**Using the biaxial strain in the (001) plane to bring the volume per atom of Mo2C (Pbcn) to a chosen value**

We used MACE with MACE-MPA-0 to work out which biaxial strain in the (001) plane gave Mo2C (Pbcn) a volume per atom of 12.646 Å³, allowing 0.020 Å³ either way. Only the settings 0, +1, +2 and +3 % are admissible for the calculations.

To begin with we ran at 0 %, and the result was 12.395 Å³.

At this point the value was too low. We knew that stretching a crystal usually gives it more volume, so we moved to +2 %, which gave 12.644 Å³.

That landed within the tolerance, which ended the search.